Search among 9 crystals of space group P3_121 for a density of 5.902 g/cm³, within 0.060 g/cm³. Each density is calculated separately, with SevenNet-0 in SevenNet.

For each candidate the mean atomic mass is available in advance:

| candidate | mean atomic mass (u) |
|---|---|
| GaBiO4 | 57.12 |
| GeO2 | 34.88 |
| GaAsO4 | 34.77 |
| SiO2 | 20.03 |
| SnO2 | 50.24 |
| AlAsO4 | 27.65 |
| BSbO4 | 32.76 |
| AlSbO4 | 35.46 |
| GaPO4 | 27.45 |

Among crystals of space group P3_121, earlier results link the two properties. When the mean atomic mass is higher, the density is mostly higher. The choice follows this. The search begins with BSbO4, whose density is 4.457 g/cm³. Since the result is too low, the next candidate has a higher mean atomic mass. This is GaBiO4, with 57.12 u. Its result: 5.896 g/cm³. This crystal matches the target 5.902 g/cm³. The search stops after two runs.